We searched 9 crystals that contain oxygen for a band gap of 1.90 eV (tolerance 0.20 eV), calculating one candidate after another with r2SCAN in the unnamed code. The formation energy of each candidate is already known from earlier calculations:

\begin{tabular}{lrr}
\hline
candidate & structure & formation energy (eV/atom) \\
\hline
NiAgO2 & R-3m & -0.8044 \\
LuTa2InO8 & P2 & -3.0719 \\
V2RuWO10 & Pmn2\_1 & -1.9481 \\
InCuO2 & P6\_3/mmc & -1.3283 \\
ZrSi3O8 & P-4m2 & -3.0612 \\
Ce3ZrO8 & C2/m & -3.6817 \\
CaAg2O2 & I4\_1/amd & -1.2666 \\
SrZnO2 & Cmcm & -2.3189 \\
HfNbO4 & Pmmn & -3.1423 \\
\hline
\end{tabular}

Among earlier results for crystals that contain oxygen, those with a higher formation energy mostly have a smaller band gap, which guides the choice here.

Starting with LuTa2InO8, we obtain 4.20 eV. The result is above the target, so we moved to V2RuWO10, whose formation energy is higher at −1.9481 eV/atom. It gives 0.00 eV. A linear estimate from the last two points suggests a formation energy near −2.4565 eV/atom. The closest remaining candidate is SrZnO2, at −2.3189 eV/atom, giving 2.70 eV. The closest result was 2.70 eV, obtained for SrZnO2. That is not close enough, as the results and the guiding rule indicate a formation energy between −2.3189 eV/atom and −1.9481 eV/atom, and no candidate left untried lies in that range. The search therefore closes without a result.